Which of the crystals that contain gallium has the wanted volume per atom

The task here is to find, among 12 crystals that contain gallium, a crystal whose volume per atom is 18.99 Å³ within 0.80 Å³. Each candidate is calculated in turn with r2SCAN in the unnamed plane-wave code. As a guide, the following table lists the known mean atomic mass of each candidate.

```
candidate       structure  mean atomic mass (u)
GaInN2              P-3m1                  53.1
GaIn2SbAs2          P-3m1                  95.2
Al3Ga2InSb6          P3m1                  88.8
HfZnGa2N4           I-42m                  54.9
Ga2CdO4               I-4                  45.1
Al2Ga4In2As5N3         Pm                  61.2
GaIn3As2P2           Fmm2                  78.2
MgGaInTe4             I-4                 102.7
Ga4GeSb2Se          I-42m                  84.3
Ga2Ni6B             P-62m                  55.8
AlGaCu2O4            R-3m                  36.0
Ga2GeS              I-42d                  61.0
```

For crystals that contain gallium, earlier results indicate that the volume per atom is mostly larger where the mean atomic mass is higher. The choice of candidates follows this trend.

1. The first candidate is Ga2Ni6B. Its volume per atom is 10.58 Å³.
2. The result lies below the target, and we therefore turn to a crystal with a higher mean atomic mass: GaIn3As2P2, whose mean atomic mass is 78.2 u. It gives 25.56 Å³.
3. If the value changed linearly with the mean atomic mass, the target would lie at about 68.4 u. Of the candidates still open, Al2Ga4In2As5N3 (61.2 u) is the closest, and it gives 18.85 Å³.

With this value inside the tolerance, the search is complete after three runs, and this crystal is the one sought.